This section follows a search for the thickness of a film with (110) faces that gives InSb (zinc blende) a minimum direct gap of 0.27 eV, within 0.06 eV, the minimum direct gap being calculated with PW91 in GPAW. The crystal structures used here had been relaxed beforehand with PBE. Runs are possible at no settings other than 4.7, 9.4, 14.1 and 18.8 Å, so the question can be answered only to within the spacing of this set.

A first calculation at 9.4 Å yields 0.76 eV. The result exceeds the target. With only one run it is not yet known which way the setting should change, so a second run follows at 4.7 Å, and it yields 1.39 eV. Since the last change took the result further from the target, the next setting, 14.1 Å, lies on the opposite side. It yields 0.44 eV. The direction was right but the step too small, so the next run is made further on, at 18.8 Å, and gives 0.27 eV. This lies within the tolerance, and the search ends here.